On the pressure needed for a given volume per atom in Li6Br3N (Fm-3m)

For Li6Br3N (Fm-3m), the aim is a volume per atom of 16.0 Å³, within 0.2 Å³, and the pressure needed for it is sought through calculations with rSCAN in VASP 6.6.1. Runs could be performed at 0, 4, 8, 12 and 16 GPa and at no other settings.

The search begins at 0 GPa, which gives 17.9 Å³.

Here the value was too high, and pressure lowers the volume per atom. The next setting chosen on that basis was 4 GPa, giving 16.0 Å³. The result falls within the tolerance, which concluded the search.